My aim was to find the biaxial strain in the (0001) plane for which the mean nearest-neighbour distance of MoTeSe (P-6m2) comes to 2.6278 Å with an accuracy of 0.0010 Å. I did this with PBE+D3(BJ) in GPAW 26.7.0. The settings available to me were -1, 0, +1 and +2 %, and no others.

For a starting point I chose 0 %. This gave 2.6208 Å.

Because stretching a crystal usually moves its atoms apart, and my value was too low, I tried +2 % next and obtained 2.6340 Å.

Using the last two runs for a linear estimate, I expected the target at roughly +1.1 %. At +1 %, the closest setting I had, the result was 2.6272 Å.

Since this lies within the tolerance, I took it as the final result and stopped.